Which of the crystals that contain indium has the wanted Fermi velocity

One candidate at a time, PBEsol calculations in SIESTA 5.4.2 give the Fermi velocity of 13 crystals that contain indium, until one reaches 7.10 ×10⁵ m/s within 0.30 ×10⁵ m/s. A relaxation with PBE preceded these calculations and fixed the structures. The mean atomic mass of each candidate is already known and listed below.

\begin{tabular}{lrr}
\hline
candidate & structure & mean atomic mass (u) \\
\hline
MgInNi2 & Heusler & 64 \\
In2Pd & R3m & 112 \\
LuInAu2 & Heusler & 171 \\
In2Ag & R3m & 113 \\
InTe & rock salt & 121 \\
ScInNi2 & Heusler & 69 \\
TiIn & P4/mmm & 81 \\
In2Cu & R3m & 98 \\
GaInSb2 & C2/m & 107 \\
GaInAs2 & C2/m & 84 \\
TiIn & R-3m & 81 \\
GaInP2 & C2/m & 62 \\
TiIn & WC type & 81 \\
\hline
\end{tabular}

For crystals that contain indium, previous calculations show a trend: the mean atomic mass and the Fermi velocity mostly rise together. A higher mean atomic mass therefore suggests a higher Fermi velocity.

First comes TiIn (P4/mmm), whose Fermi velocity is 3.54 ×10⁵ m/s. Since the value falls short of the target, InTe follows, with a higher mean atomic mass of 121 u. It yields 9.49 ×10⁵ m/s. A straight line through the last two results puts the target at a mean atomic mass of about 105 u. Of the remaining candidates, GaInSb2 comes nearest, with 107 u, and it gives 9.78 ×10⁵ m/s. For GaInSb2 the value went the wrong way, although the rule of thumb suggested otherwise. The mean atomic mass alone does not decide the outcome. Since the value exceeds the target, GaInAs2 follows, with a lower mean atomic mass of 84 u. It yields 7.08 ×10⁵ m/s. Its value matches the target of 7.10 ×10⁵ m/s within the tolerance, so this is the crystal the search looked for.